Among 11 crystals that contain aluminium, we seek one whose minimum direct gap is 2.33 eV, to within 0.10 eV. Runs in GPAW with HSE06@PBE give the minimum direct gap candidate by candidate. The geometries are those relaxed beforehand with PBEsol.

The following list shows the mean atomic mass, known for all candidates.

\begin{tabular}{lrr}
\hline
candidate & structure & mean atomic mass (u) \\
\hline
Al4As3P & I-42m & 45 \\
LaYAl2Se6 & R32 & 76 \\
Al2GaInSbAs3 & Amm2 & 73 \\
Al2SbAs & Cm & 63 \\
AlBN2 & C2 & 16 \\
Al3GaAsP3 & Cm & 40 \\
Y3AlN4 & P3m1 & 44 \\
Al3Ga2As2P3 & Cm & 46 \\
AlGaO3 & Pnma & 29 \\
Al2Ga2Bi2S9 & Pbam & 60 \\
Lu2AlGaS5O & Cm & 62 \\
\hline
\end{tabular}

The choice follows a trend seen in earlier results for crystals that contain aluminium. Those with a higher mean atomic mass mostly have a smaller minimum direct gap.

1. The candidate Al3GaAsP3 goes first and gives 2.44 eV.
2. The value is too high. Next comes Y3AlN4, with a higher mean atomic mass of 44 u, and it gives 3.13 eV.
3. The rule of thumb fails for Y3AlN4, whose result lies further from the target. Other factors than the mean atomic mass matter too. Since the value is too high, we choose Al2Ga2Bi2S9, whose mean atomic mass is higher at 60 u. Its result is 2.26 eV.

This crystal meets the target of 2.33 eV. The search ends after three runs.